**Finding the thickness of a film with (100) faces that gives MgSiN2 (Pna2_1) a target mean nearest-neighbour distance**

For MgSiN2 (Pna2_1), we look for the thickness of a film with (100) faces at which the mean nearest-neighbour distance comes to 1.7979 Å within 0.0020 Å. All runs use PBE and are done in VASP 6.6.1. Runs can be done at 5.3, 8, 10.6 and 13.3 Å, but not at any setting in between or beyond.

The first run, at 8 Å, gives 1.7725 Å.

Since the result is too low and the direction is not yet known, we make a second run at 13.3 Å. The result is 1.7989 Å. This lies within the tolerance, and we stop here after two runs.